# Picking one of the crystals that contain gallium by its formation energy

The aim is to find, among 12 crystals that contain gallium, one with a formation energy of -0.554 eV/atom, to within 0.100 eV/atom. Candidates are calculated one after another with PBE, using the unnamed code.

Earlier calculations give the following values of mean nearest-neighbour distance for the candidates.

| candidate | structure | mean nearest-neighbour distance (Å) |
|---|---|---|
| Mn6GaAuC2 | P4/mmm | 2.1026 |
| YScAl3GaN6 | C2 | 2.0713 |
| ScGaO3 | Cm | 1.9410 |
| DyGaO3 | R3c | 2.0251 |
| Al2Ga2As3N | R3m | 2.2884 |
| GaAl3N4 | P-43m | 1.9148 |
| GaCuSiO4 | Cc | 1.7087 |
| Al2Ga3AsN4 | R3m | 1.9933 |
| Ga3InAsPN2 | Cm | 2.1212 |
| GaIn2Te2S2 | Pm | 2.6006 |
| GaFe2Co | P4/mmm | 2.5337 |
| GaIn2N3 | Cmc2_1 | 2.0734 |

To choose among the candidates, we use what earlier results show for crystals that contain gallium: a larger mean nearest-neighbour distance mostly comes with a higher formation energy. We start with Mn6GaAuC2. Its formation energy comes out as -0.105 eV/atom. Since the value lies above the target, we take Al2Ga3AsN4, whose mean nearest-neighbour distance is smaller at 1.9933 Å. Its result is -0.554 eV/atom. After two runs, Al2Ga3AsN4 meets the target of -0.554 eV/atom with -0.554 eV/atom.